# Mean nearest-neighbour distance among crystals that contain hafnium

The aim is to find, among 14 crystals that contain hafnium, one with a mean nearest-neighbour distance of 2.151 Å within 0.040 Å. Candidates are calculated one after the other with PBE in CP2K 2026.2.

The following table lists the mean atomic mass of each candidate, which is already available.

| candidate | structure | mean atomic mass (u) |
|---|---|---|
| HfNbO4 | P-4m2 | 55.90 |
| HfPbO3 | cubic perovskite | 86.74 |
| HfIrRu2O8 | C2/m | 58.40 |
| HfSi3Ge2C2 | P3m1 | 54.00 |
| Hf2Si | I4/mcm | 128.35 |
| HfTi3O8 | I-42m | 37.51 |
| ZrHf2WO8 | P-4m2 | 63.34 |
| LuHf | WC type | 176.73 |
| HfCdO3 | Cm | 67.78 |
| CaHf2PbO6 | P4/mmm | 70.03 |
| HfSi4Ge5 | Cm | 65.40 |
| HfSn2 | P6_222 | 138.64 |
| HfTaC | P3m1 | 123.82 |
| HfTi2V2Si3 | Pm | 57.55 |

Since earlier results for crystals that contain hafnium mostly pair a higher mean atomic mass with a larger mean nearest-neighbour distance, the candidates are chosen accordingly.

Starting with HfTi2V2Si3, the result is 2.542 Å. This lies above the target. With its lower mean atomic mass of 37.51 u, HfTi3O8 is calculated next and gives 1.907 Å. A straight line through the last two results puts the target at a mean atomic mass of about 45.21 u. Of the remaining candidates, HfSi3Ge2C2 comes nearest (54.00 u) and gives 2.144 Å. With a result inside the tolerance, this is the crystal sought, found after three runs.